This search goes through 11 crystals of space group Fm-3m that contain vanadium, calculating one lattice parameter a at a time with MACE-MPA-0 in MACE, until one comes within 0.10 Å of 8.85 Å. We already have the mean atomic mass for all candidates, as listed below.

```
candidate	mean atomic mass (u)
Sr2VInO6	43.7
ZrV3	61.0
Mg7V	27.6
VW3	150.6
Zr3V	81.2
V3Cr	51.2
TiVCo6N2	48.0
Na2NbVO6	28.6
K2TaVO6	40.6
K2VTlF6	44.8
VCr3	51.7
```

In earlier results for crystals of space group Fm-3m that contain vanadium, the mean atomic mass and the lattice parameter a mostly move in opposite directions, so a higher mean atomic mass points to a smaller lattice parameter a. This guides the choice. A first calculation for ZrV3 gives 6.29 Å. The value falls short of the target, so we go to a lower mean atomic mass. For Mg7V (mean atomic mass 27.6 u), the result is 8.85 Å. With a result this close to 8.85 Å, this crystal is the answer, found after two runs.